# Dependence of the mean nearest-neighbour distance of W2Mo2Se5S3 (P3m1) on the pressure

A search was made for the pressure at which the mean nearest-neighbour distance of W2Mo2Se5S3 (P3m1) equals 2.432 Å to within 0.001 Å, using PET-OMAD-S+D3(BJ) as implemented in UPET. Calculations are available only at 0, 2, 4, 6 and 8 GPa, so the search is confined to these settings.

A first run at 6 GPa produces 2.426 Å. It is known that pressure usually brings the atoms closer together. As the result so far was too low, the search continued with 2 GPa, yielding 2.439 Å.

From the last two runs, a linear estimate puts the target at roughly 4.2 GPa. The closest setting that can be used is 4 GPa, where the value is 2.432 Å. This lies within the tolerance, and the search ended there.